The Debye temperature of crystals that contain germanium and the search for a target value

The question was which of 11 crystals that contain germanium would reach a Debye temperature of 295 K, to within 20 K. To answer it, the Debye temperature was calculated for one candidate after another with PBEsol, using VASP.

For all candidates, the mean atomic mass was already available, as shown in the table.

```json
[
  {"candidate": "ZrSi4GeN8", "structure": "F-43m", "mean atomic mass (u)": 27.7},
  {"candidate": "Na4SiGeO6", "structure": "Cm", "mean atomic mass (u)": 24.1},
  {"candidate": "TaGe", "structure": "rock salt", "mean atomic mass (u)": 126.8},
  {"candidate": "YGe", "structure": "Cmcm", "mean atomic mass (u)": 80.8},
  {"candidate": "Ge2SiN4", "structure": "spinel", "mean atomic mass (u)": 32.8},
  {"candidate": "SiGe7", "structure": "P-43m", "mean atomic mass (u)": 67.1},
  {"candidate": "Hf2Ge", "structure": "I4/mcm", "mean atomic mass (u)": 143.2},
  {"candidate": "Pt2SiGe", "structure": "P4mm", "mean atomic mass (u)": 122.7},
  {"candidate": "Hf3Ge", "structure": "Pm-3n", "mean atomic mass (u)": 152.0},
  {"candidate": "Ge4Te3S", "structure": "R3m", "mean atomic mass (u)": 88.2},
  {"candidate": "LaNbSiGeO8", "structure": "I-4m2", "mean atomic mass (u)": 38.4}
]
```

The choice was guided by earlier results for crystals that contain germanium, in which a higher mean atomic mass was mostly found together with a lower Debye temperature. The first calculation was for Na4SiGeO6, and the result was 452 K. To bring the value down, a candidate with a higher mean atomic mass was needed. The choice was SiGe7, at 67.1 u, and its result was 371 K. A linear estimate based on the last two results gave a mean atomic mass of about 107.4 u. The closest remaining candidate, Pt2SiGe at 122.7 u, gave 307 K. This crystal was therefore the one sought, found after three runs.